Finding the thickness of a film with (100) faces that gives Si2CN4 (Aea2) the wanted mean nearest-neighbour distance

At which thickness of a film with (100) faces does the mean nearest-neighbour distance of Si2CN4 (Aea2) come to 1.487 Å, within 0.001 Å? Calculations with PET-OMAD-S in UPET 0.3.1 answer this. Calculations can be run only at the following settings: 5.5, 8.3, 11.1 and 13.8 Å.

Starting at 11.1 Å, the calculation gives 1.483 Å. The result is too low. To see which way to move, a second run is made at 5.5 Å, giving 1.465 Å. The direction was wrong. A run on the other side, at 13.8 Å, gives 1.487 Å. With this result inside the tolerance, the search for 1.487 Å is complete after three runs.